# La2TiFeS6 (Fm-3m): setting the lattice parameter a by varying the pressure

At which pressure does the lattice parameter a of La2TiFeS6 (Fm-3m) come to 9.075 Å, within 0.008 Å? This was determined from r2SCAN calculations in the unnamed code. Runs can only be performed at the following settings: 0, 1.5, 3, 4.5 and 6 GPa.

The initial run was done at 0 GPa and yields 9.225 Å. The value so far is too high. Since pressure usually shortens the lattice parameters, the next run uses 3 GPa, which gives 9.138 Å. From a straight line through the two most recent results, the target should be met near 5.2 GPa. The run was made at 4.5 GPa, the nearest possible setting, giving 9.098 Å. A linear estimate from the last two runs puts the target at about 5.4 GPa. The closest setting available, 6 GPa, was used and gives 9.060 Å. No setting was found that meets the tolerance. The target of 9.075 Å lies between the results for the neighbouring settings 4.5 GPa and 6 GPa, but neither result falls within tolerance. The closest is 6 GPa, with 9.060 Å. A straight line between the two results reaches the target at about 5.4 GPa.

Each of the runs discussed above is collected in the table that follows, ordered as they were run.

```
pressure (GPa)  a (Å)
0               9.225
3               9.138
4.5             9.098
6               9.060
```